### Locating a wanted minimum direct gap among films that contain aluminium

Which of 11 films that contain aluminium reaches a minimum direct gap of 1.40 eV, within 0.06 eV? To answer this, the minimum direct gap is calculated with PBE in VASP 6.6.1, one candidate after another. The mean nearest-neighbour distance of each candidate, known from earlier calculations, is listed in the following table.

```
candidate,crystal structure,film,mean nearest-neighbour distance (Å)
AlGaPN(11-20),R3m,5.3 Å,1.989
Al4InSb5(11-20),R3m,8.9 Å,2.702
Al5As3P2(11-20),R3m,4.0 Å,2.355
Al4SbAs2P(11-20),P3m1,6.1 Å,2.444
AlCuNCl(11-20),P3m1,8.1 Å,1.983
AlGa2Sb3(100),Imm2,4.4 Å,2.645
AlGa5N6(10-10),P31m,9.6 Å,1.901
Al2Ga2SiO8(001),C2/m,7.5 Å,1.814
Al2GaAs3(010),Imm2,18.3 Å,2.473
Al2GaSb2As(11-20),P3m1,6.4 Å,2.578
Al3Ga2Sb4As(11-20),R3m,6.5 Å,2.623
```

Among films that contain aluminium, a larger mean nearest-neighbour distance has mostly gone together with a smaller minimum direct gap in earlier results, which provides a guide for the search.

The first candidate is Al3Ga2Sb4As(11-20), and its minimum direct gap is calculated to be 0.29 eV. The result lies below the target, so the next candidate should have a smaller mean nearest-neighbour distance. This is AlGaPN(11-20), whose mean nearest-neighbour distance is 1.989 Å, and it yields 0.86 eV. With the value too low, the next choice is Al2Ga2SiO8(001), which has a smaller mean nearest-neighbour distance of 1.814 Å and gives 1.53 eV. A linear estimate from the two latest results gives a mean nearest-neighbour distance of about 1.848 Å for the target, and AlGa5N6(10-10), which at 1.901 Å comes nearest among the remaining crystals, gives 1.90 eV. Contrary to what the rule of thumb suggests, the value for AlGa5N6(10-10) lies further from the target, and the mean nearest-neighbour distance clearly does not account for everything. The search proceeds nonetheless. Because the value exceeds the target, AlCuNCl(11-20) is tried next, since its mean nearest-neighbour distance of 1.983 Å is larger. It returns 1.34 eV. The search therefore ends with this crystal, which matches the target of 1.40 eV after five runs.